This search concerns NaBr (rock salt): which pressure brings its minimum direct gap to 5.74 eV, within 0.03 eV? Each run is a calculation with r2SCAN in VASP. Runs can be carried out at the following settings only: 0, 1.5, 3 and 6 GPa.

The first run, at 0 GPa, gives 5.05 eV.
Since the first run was made at an extreme setting and returned a value that was too low, the search can continue in one direction only. The next run used 3 GPa and gave 5.41 eV.
From a straight line through the last two points, about 5.7 GPa is expected to meet the target. The nearest setting is 6 GPa, and it gives 5.72 eV.
Since this is within the tolerance, the search is closed, having taken three runs in total.